## Identification among films that contain tin of a crystal with a given surface energy

Which of 11 films that contain tin has a surface energy of 2.03 J/m², to within 0.02 J/m²? Candidates are calculated one after another with rigid-ion Morse in LAMMPS.

Previous calculations give the following values of the mean nearest-neighbour distance for the candidates.

| candidate | crystal structure | film | mean nearest-neighbour distance (Å) |
|---|---|---|---|
| ZnSn2O5(001) | Cmcm | 10.3 Å | 1.95 |
| Sr2SnO4(110) | Cmce | 10.4 Å | 2.14 |
| SnSiO4(010) | Cmmm | 9.6 Å | 1.83 |
| SrSnO3(001) | Pnma | 5.8 Å | 2.07 |
| Si2SnO6(001) | C2/c | 5.1 Å | 1.65 |
| Ge2SnO6(001) | C2/c | 5.3 Å | 1.79 |
| Sr2TiSnO6(100) | P4/mbm | 8.5 Å | 2.04 |
| Mg2SnO4(100) | Pbam | 10.4 Å | 2.00 |
| SiGeSn2O8(100) | Cmm2 | 9.6 Å | 1.83 |
| Ca2SnO4(100) | Pbam | 8.6 Å | 2.11 |
| Mg2Sn3O8(100) | C2/m | 9.9 Å | 2.00 |

For films that contain tin, previous results show a tendency for the surface energy to be lower where the mean nearest-neighbour distance is larger. This is used to guide the search.

The search begins with SrSnO3(001), for which the calculated surface energy is 1.56 J/m². With the value too low, ZnSn2O5(001) is chosen next for its smaller mean nearest-neighbour distance of 1.95 Å. The calculation returns 1.99 J/m². Too low. The search turns to SnSiO4(010), whose mean nearest-neighbour distance of 1.83 Å is smaller, and finds 2.02 J/m². This is close enough to the target of 2.03 J/m², and the search concludes with this crystal after three runs.